**Transverse strain of MgGe2SnSb4 (Cm) as a function of strain along [010] under uniaxial stress**

At which strain along [010] under uniaxial stress does the transverse strain of MgGe2SnSb4 (Cm) come to 0.363 %, within a tolerance of 0.050 %? This is established through calculations with PBE using CP2K 2026.2. For this purpose, computations are limited to the values -3, -1.5, +1.5 and +3 %.

An initial calculation at +1.5 % yields −0.215 %. The result so far is too low. The relation that a crystal that is stretched in one direction usually shrinks across it determines the side on which the search continues, and the calculation at −3 % yields 0.392 %. With this result the target of 0.363 % is met within the tolerance, and the search is complete.